**Finding a suitable transverse speed of sound among crystals that contain tin**

Using PBEsol in the unnamed plane-wave code, we calculate the transverse speed of sound of 8 crystals that contain tin one at a time until one reaches 3.1 km/s, within 0.1 km/s.

The known mean atomic mass of each candidate is shown below.

```
candidate   structure  mean atomic mass (u)
Si4SnC5           I-4                    29
CdSn2Se2S        P3m1                    90
WMoSn2O10          Pm                    48
CoCuSn4        P4/mmm                   100
V6SiSn           Pm-3                    57
Si2Ge3SnN8         Pm                    36
Ca6SnBiN2       Fm-3m                    60
TiSiGeSnO8       Imm2                    33
```

Among crystals that contain tin, a higher mean atomic mass has mostly gone together with a lower transverse speed of sound in earlier results, and the search makes use of this. A first calculation on Si4SnC5 yields 6.1 km/s. This is too high, so a crystal with a higher mean atomic mass is chosen next: CdSn2Se2S, with a mean atomic mass of 90 u. It gives 2.0 km/s. Since the value is too low, we move to a crystal with a lower mean atomic mass, namely Ca6SnBiN2 at 60 u. Its result is 3.2 km/s. The search thus ends with this crystal, which matches the target of 3.1 km/s within the tolerance. In total it took three runs.